## Determination of the biaxial strain in its plane at which ZrSnS4 (single layer) attains a specified minimum direct gap

The aim is to find the biaxial strain in its plane at which ZrSnS4 (single layer) has a minimum direct gap of 0.804 eV, to within 0.005 eV. Calculations were performed with PBE using VASP. Results exist for the settings -1, -0.5, 0, +0.5 and +1 % only. Intermediate settings were not computed.

The first run, at 0 %, gives 0.856 eV. As the result exceeds the target and its dependence is not yet known, a further run is made at -0.5 %. It gives 0.882 eV. A straight line through the last two runs reaches the target at about +1.00 %. The nearest available setting is +1 %, which gives 0.806 eV. This value lies within the tolerance of the target, and the search stops after three runs.

A complete list of the runs described above follows, arranged in the order of execution.

```
strain (%)  minimum direct gap (eV)
0                             0.856
-0.5                          0.882
1                             0.806
```